We want to know at which strain along [001] under uniaxial stress the band gap of AlInP2 (P-4m2) comes to 1.44 eV, allowing a deviation of 0.01 eV. Calculations with PBEsol in VASP 6.6.1 give the answer. The set of allowed settings is limited to 0, +0.8, +1.6 and +2.4 %.

The first run, at 0 %, gives 1.50 eV. The first run was made at an extreme setting, and the result was above the target. This leaves settings on one side only. We therefore try +0.8 % next and obtain 1.47 eV. A linear estimate from the last two runs puts the target near +1.60 %. The nearest setting we can use is +1.6 %. It gives 1.44 eV. This is within the tolerance, so the search ends after three runs.